# Finding the biaxial strain in the (0001) plane at which Li2TaNbO6 (R-3) reaches a target volume per atom

To locate the biaxial strain in the (0001) plane at which Li2TaNbO6 (R-3) attains a volume per atom of 10.85 Å³ within 0.02 Å³, we performed PBE calculations in Quantum ESPRESSO at several settings. The setup permits computations at -1, 0, +1 and +2 %, and no further settings are included in the series.

The search opens with a run at -1 %, which gives 10.71 Å³. As the current result is too low and stretching a crystal usually gives it more volume, the search continues on the side this indicates, with +1 %. That run gives 10.99 Å³. A linear estimate based on the two latest runs puts the target near 0.0 %. Running at 0 %, the nearest available setting, we obtain 10.85 Å³. Since this falls inside the tolerance, the search ends, after three runs in total.